## A target maximum zone-centre phonon frequency without LO shift among crystals with the Heusler structure that contain platinum

Among 15 crystals with the Heusler structure that contain platinum, we look for one with a maximum zone-centre phonon frequency without LO shift of 354.7 cm⁻¹, to within 9.0 cm⁻¹. Each candidate is calculated in turn with PET-OMAD-S, using UPET 0.3.1.

Each candidate's mean atomic mass is known in advance. Here they are.

```
candidate  mean atomic mass (u)
Ti2PtMo                    96.7
LiZrPt2                   122.1
TiCu2Pt                    92.5
Sc2PdPt                    97.9
LiSc2Pt                    73.0
AlCu2Pt                    87.3
LiIn2Pt                   107.9
TaPtRu2                   144.5
LiMg2Pt                    62.7
Sc2GaPt                    88.7
LiAl2Pt                    64.0
YPt2Sn                    149.4
LiCd2Pt                   106.7
Sc2ZnPt                    87.6
LiGa2Pt                    85.4
```

In earlier results for crystals with the Heusler structure that contain platinum, the mean atomic mass and the maximum zone-centre phonon frequency without LO shift mostly move in opposite directions: a higher mean atomic mass tends to come with a lower maximum zone-centre phonon frequency without LO shift. This informs which candidate we take.

The search begins with AlCu2Pt, whose maximum zone-centre phonon frequency without LO shift turns out to be 256.8 cm⁻¹. The value falls short, so we go to LiMg2Pt, whose mean atomic mass of 62.7 u is lower. We obtain 357.5 cm⁻¹. The search is complete after two runs, since this crystal meets the requirement.